Among 13 crystals that contain aluminium, one with a band gap of 1.0 eV (tolerance 0.2 eV) is wanted. Candidates are calculated singly with G0W0@PBEsol in VASP. The crystal structures were relaxed beforehand with r2SCAN. The mean atomic mass of each candidate is already known:

| candidate | mean atomic mass (u) |
|---|---|
| AlN (wurtzite) | 20.5 |
| Al4AsP3 (Pm) | 34.5 |
| Al3Co2 (P-3m1) | 39.8 |
| LaAlO3 (cubic perovskite) | 42.8 |
| AlPd (CsCl type) | 66.7 |
| Al3Pd2 (P-3m1) | 58.8 |
| AlIn3N4 (Pm) | 53.4 |
| Al2InAs2P (I-4m2) | 58.3 |
| Sc3AlInN5 (Cm) | 34.7 |
| ScAlO3 (C2/c) | 24.0 |
| AlGa2Sb3 (I-4m2) | 88.6 |
| AlGaAsP (R3m) | 50.7 |
| GaAlAs2 (P3m1) | 61.6 |

Among crystals that contain aluminium, a higher mean atomic mass has mostly gone with a smaller band gap in earlier results. The search uses this to pick candidates.

The first candidate is Al3Pd2, with a band gap of 0.0 eV. Since the value is too low, we choose AlGaAsP, whose mean atomic mass is lower at 50.7 u. The result is 2.1 eV. A linear estimate from the last two results points to a mean atomic mass near 54.9 u. The closest remaining candidate is AlIn3N4, at 53.4 u, with a result of 0.9 eV. This is the crystal the search was looking for.